The question is which pressure brings the lattice parameter c of GePb4C3 (P-4m2) to 11.44 Å, within 0.02 Å. It is answered by r2SCAN calculations carried out with VASP 6.6.1. Runs are available at 0, 2, 4 and 6 GPa and at no intermediate or further settings.

The first calculation is done at 2 GPa and gives 11.53 Å. It is known that pressure usually shortens the lattice parameters. With the current value too high, this points to 4 GPa as the next setting. The run gave 11.43 Å. The result is within the tolerance, which ends the search. In total, two runs were needed. Interpolated between the calculated points, the setting for exactly 11.44 Å is about 3.80 GPa.